This search looks for the strain along [0001] under uniaxial stress that brings the volume per atom of GaInS2 (P-6m2) to 23.535 Å³, to within 0.060 Å³, using PBE+D3(BJ) in VASP 6.6.1. Because runs can only be performed at -3, -1.5, 0, +1.5 and +3 %, the question comes down to choosing among these settings.

Starting at 0 %, the calculation returns 23.822 Å³. So far the result is too high. Physics offers a guide here: stretching a crystal usually gives it more volume. Following that hint, the next run uses −1.5 % and yields 23.551 Å³. That falls inside the tolerance, which brings the search to a close.